Selecting a crystal from crystals of space group P-4m2 by its c-axis lattice thermal conductivity at 300 K

Which of 10 crystals of space group P-4m2 has a c-axis lattice thermal conductivity at 300 K of 9.84 W/(m K), within 1.00 W/(m K)? I calculate the c-axis lattice thermal conductivity at 300 K with PET-OMAD-S in UPET, one candidate at a time. The transverse speed of sound of each candidate is known from earlier calculations and is listed below.

```
candidate	transverse speed of sound (km/s)
Cd3HgS4	1.704
GaInAs2	2.312
AlBAs2	3.488
InAlSb2	2.184
Be4Te3Se	2.895
CdZnS2	2.304
In2AsP	2.329
Cd2TeS	1.627
In2SbP	2.085
ScInN2	2.864
```

I choose the next candidate using a trend seen earlier for crystals of space group P-4m2: where the transverse speed of sound is higher, the c-axis lattice thermal conductivity at 300 K is mostly higher as well.

First I calculate CdZnS2 and get 14.01 W/(m K). That is too high, so I take a crystal with a lower transverse speed of sound next: InAlSb2, whose transverse speed of sound is 2.184 km/s. It gives 11.34 W/(m K). From the last two results, a linear estimate puts the target at a transverse speed of sound of about 2.117 km/s. Among the remaining crystals, In2SbP is closest with 2.085 km/s. It gives 9.64 W/(m K). That matches the target of 9.84 W/(m K) within the tolerance, and I stop after three runs.